**Matching a prescribed minimum direct gap within a set of crystals of three elements**

Which of 13 crystals of three elements has a minimum direct gap of 1.14 eV, within 0.10 eV? I calculate the minimum direct gap candidate by candidate with LDA in SIESTA 5.4.2. Known values of the volume per atom, from earlier calculations, for each candidate:

```json
[
  {"candidate": "Si2CN4", "structure": "P2_1/m", "volume per atom (Å³)": 8.9},
  {"candidate": "Ga2InN3", "structure": "I-4m2", "volume per atom (Å³)": 12.4},
  {"candidate": "Sc2Ge2O5", "structure": "P-3m1", "volume per atom (Å³)": 12.4},
  {"candidate": "HfSnO4", "structure": "Pmn2_1", "volume per atom (Å³)": 12.1},
  {"candidate": "NaMgF3", "structure": "Cmcm", "volume per atom (Å³)": 10.4},
  {"candidate": "MgGeO3", "structure": "C2/c", "volume per atom (Å³)": 10.7},
  {"candidate": "SnSb2O6", "structure": "R3", "volume per atom (Å³)": 14.6},
  {"candidate": "Mg3Zn2S5", "structure": "I4/mmm", "volume per atom (Å³)": 16.5},
  {"candidate": "Sc3BN4", "structure": "Cmc2_1", "volume per atom (Å³)": 11.0},
  {"candidate": "Ga2AsP", "structure": "I-42d", "volume per atom (Å³)": 21.1},
  {"candidate": "Si3Ge3N8", "structure": "Pm", "volume per atom (Å³)": 11.3},
  {"candidate": "ScInO3", "structure": "I4/mcm", "volume per atom (Å³)": 12.3},
  {"candidate": "TiZnI6", "structure": "R-3", "volume per atom (Å³)": 31.3}
]
```

Guide for the search: among crystals of three elements, earlier results show that a larger volume per atom mostly comes with a smaller minimum direct gap.

1. Run 1: NaMgF3, with a minimum direct gap of 6.88 eV.
2. The value is above the target. I move to TiZnI6, whose volume per atom is larger (31.3 Å³), and obtain 0.46 eV.
3. With the result below the target, I go to a smaller volume per atom and calculate Ga2AsP (21.1 Å³). It gives 1.22 eV.

This is the crystal sought. The search is complete.